The question is which volume per atom brings the band gap of NaCl (rock salt) to 6.55 eV, within 0.01 eV. Each run uses HSE06 in VASP 6.6.1. The search is limited to runs at 21.237, 21.566, 21.813, 21.915, 22.016, 23.106 and 23.949 Å³.

At 23.949 Å³, the result is 6.21 eV. The first run sat at the edge of the settings and fell short. Only one side is left to try. 23.106 Å³ comes next and yields 6.37 eV. A linear estimate from the last two runs puts the target near 22.16 Å³. The closest setting, 22.016 Å³, yields 6.55 eV. This is within tolerance of the target, 6.55 eV, and the search ends after three runs.